The question was which of 12 crystals of space group P4/mmm that contain oxygen would reach an elastic constant C11 of 352.80 GPa, to within 3.00 GPa. To answer it, the elastic constant C11 was calculated for one candidate after another with PBEsol, using the unnamed code. The table below lists the formation energy of each candidate, taken from earlier calculations.

| candidate | formation energy (eV/atom) |
|---|---|
| Ba2RuPbO6 | −1.77 |
| ScAlBi2O6 | −2.12 |
| Ba2ScSbO6 | −2.70 |
| Ba2TiFeO6 | −2.62 |
| BaCaHf2O6 | −3.33 |
| SrZrAl2O6 | −3.03 |
| Mg2HfTiO6 | −2.59 |
| Ca2Ti2O5 | −2.98 |
| BaHf2PbO6 | −2.98 |
| HfTiPb2O6 | −2.44 |
| NaLaZr2O6 | −3.21 |
| Ba2TaGaO6 | −2.80 |

For crystals of space group P4/mmm that contain oxygen, earlier results had shown that a higher formation energy mostly went with a lower elastic constant C11. The next candidate was chosen with this in mind.

For the first candidate, Ba2TaGaO6, the elastic constant C11 was 331.35 GPa. This was too low, so a crystal with a lower formation energy was chosen next: Ca2Ti2O5, whose formation energy was −2.98 eV/atom. It gave 331.04 GPa. For Ca2Ti2O5, the result went the wrong way, against the rule of thumb. The formation energy was therefore not the whole story, and the search continued. Since the result was below the target, I moved to a lower formation energy and took NaLaZr2O6 (−3.21 eV/atom). This gave 310.36 GPa. Against the rule of thumb, NaLaZr2O6 took the result further from the target. The formation energy was clearly not the only thing that counted, and the search went on. Since the result was below the target, I moved to a lower formation energy and took BaCaHf2O6 (−3.33 eV/atom). This gave 353.71 GPa. This identified the crystal that had been sought, so no more candidates were checked.